### The density of TiCoCu2 (P4mm) as a function of pressure

The question for TiCoCu2 (P4mm) is which pressure puts its density at 8.09 g/cm³, allowing 0.01 g/cm³ either way. We find out with PET-OMAD-S calculations in UPET 0.3.1. Calculations were possible only at 0, 1.5, 3, 4.5 and 6 GPa.

Starting with 0 GPa, we get 8.02 g/cm³. The value so far is too low. Since pressure raises the density, the next setting should lie on the side that corrects this, so we try 3 GPa, which gives 8.16 g/cm³. Drawing a straight line through the last two results, we expect the target at about 1.5 GPa. The nearest setting we can use is 1.5 GPa. It gives 8.09 g/cm³. With this result inside the tolerance, we can stop the search.